We searched for the strain along [0001] under uniaxial stress that gave CdS (wurtzite) a volume per atom of 24.732 Å³, within 0.020 Å³. The calculations used PBEsol in ABINIT. Runs were possible only at -2.4, -1.2, 0, +1.2 and +2.4 %.

At +2.4 %, the first run gave 24.932 Å³. We had a value that was too high. The physics was clear: stretching a crystal usually gives it more volume. So +1.2 % came next. Its result was 24.826 Å³. A linear estimate put the target at about +0.1 %. The next run used 0 %, the nearest setting. Result: 24.723 Å³. This lay within the tolerance of the target, so we stopped.